**Screening of films that contain silicon by electron affinity**

One candidate at a time, r2SCAN+rVV10 calculations in the unnamed code are used to find which of 13 films that contain silicon reaches an electron affinity of 4.86 eV, to within 0.10 eV.

For reference, the band gap of each candidate, known from previous calculations, is tabulated here.

```
candidate          crystal structure             film  band gap (eV)
SiC2(11-20)                     P3m1            8.8 Å          0.148
Si5C(100)                      I-4m2  7.1 Å, H-capped          0.338
WSiC2(11-20)                    P3m1            4.6 Å          0.318
Si2N2O(110)                   Cmc2_1            9.4 Å          4.205
Y2Si2O7(110)                    C2/m            5.4 Å          4.269
SiGe2Pb3C6(10-10)               P31m            5.2 Å          0.202
Si5Ge(11-20)                    P3m1  7.8 Å, H-capped          1.404
Cs2SiF6(110)                   Fm-3m            6.3 Å          7.407
ZrSiO4(001)                   I4_1/a           10.5 Å          4.558
Si2Ge(11-20)                    P3m1  3.9 Å, H-capped          2.384
ThHfSi2O8(100)                 I-4m2            6.9 Å          4.554
SiGeO4(110)                   I4_1md            8.6 Å          3.847
Si3PbC4(11-20)                  P3m1            6.5 Å          0.529
```

In earlier results for films that contain silicon, the electron affinity is mostly smaller where the band gap is larger. This was taken as a guide for the search among films that contain silicon.

First run, Si5Ge(11-20): electron affinity 3.42 eV.

This is too low, so a crystal with a smaller band gap is taken next: SiC2(11-20), with 0.148 eV. It gives 4.89 eV.

This matches the target within the tolerance, and the search ends with this crystal.